Screening crystals of two elements by density

Which of 14 crystals of two elements has a density of 9.9 g/cm³, within 0.4 g/cm³? We calculated the density for one candidate at a time with PBE in VASP. The mean atomic mass is already known for each candidate:

```json
[
  {"candidate": "Mn3P2", "structure": "Pm-3m", "mean atomic mass (u)": 45.35},
  {"candidate": "OsH4", "structure": "Cmmm", "mean atomic mass (u)": 38.85},
  {"candidate": "Zn4H", "structure": "P-43m", "mean atomic mass (u)": 52.51},
  {"candidate": "Ta4W", "structure": "I4/mmm", "mean atomic mass (u)": 181.53},
  {"candidate": "TmH", "structure": "rock salt", "mean atomic mass (u)": 84.97},
  {"candidate": "ZrH", "structure": "P4/nmm", "mean atomic mass (u)": 46.12},
  {"candidate": "Li2Sn", "structure": "I4_1/amd", "mean atomic mass (u)": 44.20},
  {"candidate": "Hg3P2", "structure": "P-3m1", "mean atomic mass (u)": 132.74},
  {"candidate": "AsSe4", "structure": "P-43m", "mean atomic mass (u)": 78.16},
  {"candidate": "Pt3P2", "structure": "P-3m1", "mean atomic mass (u)": 129.44},
  {"candidate": "HfS4", "structure": "I4/m", "mean atomic mass (u)": 61.35},
  {"candidate": "Er5Br", "structure": "P6/mmm", "mean atomic mass (u)": 152.70},
  {"candidate": "CaO", "structure": "P6_3/mmc", "mean atomic mass (u)": 28.04},
  {"candidate": "BI", "structure": "P4/nmm", "mean atomic mass (u)": 68.86}
]
```

Among earlier results for crystals of two elements, those with a higher mean atomic mass mostly have a higher density, which guides the choice here.

For Ta4W, the first candidate, the density is 17.0 g/cm³.

The value is too high, so the next candidate, TmH, has a lower mean atomic mass (84.97 u). It yields 9.9 g/cm³.

This crystal matches the target of 9.9 g/cm³, and the search stops.